Among 17 crystals that contain indium, we look for one with a maximum zone-centre phonon frequency without LO shift of 747 cm⁻¹, to within 20 cm⁻¹. Each candidate is calculated in turn with PET-OMat-S, using UPET 0.3.1. Before choosing, we list the bulk modulus of each candidate, which earlier calculations have already provided.

```
candidate           bulk modulus (GPa)
InBSb2 (P-4m2)                      55
AlIn5Sb3As3 (P3m1)                  42
In3Ni2Pd (Cmmm)                    101
AlIn3Ni2 (Cmmm)                     81
InB3N4 (P-43m)                     254
GaInN2 (R-3m)                      173
AlGa3In2N6 (Cm)                    149
ScInN2 (P4/nmm)                    177
Al4InN5 (Immm)                     220
In2NiCu4Ag (Pm)                    110
In2Ni3Au (P6/mmm)                  109
Ga5InSb3P3 (Cm)                     53
GaIn7Sb7As (Cm)                     38
LuMgZn3In3 (P-4m2)                  49
Al2In3Sb4N (R3m)                    44
ScAl2In2N5 (C2/m)                  191
Sc5Al2InN8 (I-4m2)                 145
```

Among crystals that contain indium, a higher bulk modulus has mostly gone with a higher maximum zone-centre phonon frequency without LO shift in earlier results. We use this to decide which candidate to try. The first candidate is LuMgZn3In3, and its maximum zone-centre phonon frequency without LO shift comes out as 210 cm⁻¹. The value falls short, so we go to Al4InN5, whose bulk modulus of 220 GPa is higher. We obtain 746 cm⁻¹. This crystal satisfies the requirement, and we can stop after two runs.